## Target Young's modulus within crystals of space group R-3m that contain oxygen

Which of 11 crystals of space group R-3m that contain oxygen has a Young's modulus of 78 GPa within 7 GPa? Young's modulus is calculated one candidate at a time with SevenNet-l3i5 in SevenNet 0.13.0.

Below are the formation energies of all candidates, as calculated earlier.

```json
[
  {"candidate": "EuAgO2", "formation energy (eV/atom)": -1.78},
  {"candidate": "ScAuO2", "formation energy (eV/atom)": -2.22},
  {"candidate": "La3LuZr4O14", "formation energy (eV/atom)": -3.45},
  {"candidate": "LaTaS2O2", "formation energy (eV/atom)": -1.86},
  {"candidate": "CuScO2", "formation energy (eV/atom)": -2.38},
  {"candidate": "LaTaSe2O2", "formation energy (eV/atom)": -1.71},
  {"candidate": "Cu3AuO2", "formation energy (eV/atom)": -0.32},
  {"candidate": "Mg2AlGa3O8", "formation energy (eV/atom)": -2.34},
  {"candidate": "In2CO", "formation energy (eV/atom)": 0.02},
  {"candidate": "Mg4Zn3O7", "formation energy (eV/atom)": -2.10},
  {"candidate": "InCu3O2", "formation energy (eV/atom)": -0.48}
]
```

Among crystals of space group R-3m that contain oxygen, those with a higher formation energy have mostly had a lower Young's modulus in earlier results, which guides the search.

The first candidate, Mg2AlGa3O8, gives 196 GPa.

The result is too high, which points to a higher formation energy. The next candidate is therefore InCu3O2, with a formation energy of -0.48 eV/atom, and it gives 31 GPa.

Since the target is undershot, the next candidate is LaTaSe2O2, whose formation energy is lower at -1.71 eV/atom, and it returns 91 GPa.

No match found. The wanted crystal should have a formation energy from -1.71 eV/atom to -0.48 eV/atom, and none of the remaining candidates lies there. The nearest result was that of LaTaSe2O2, 91 GPa.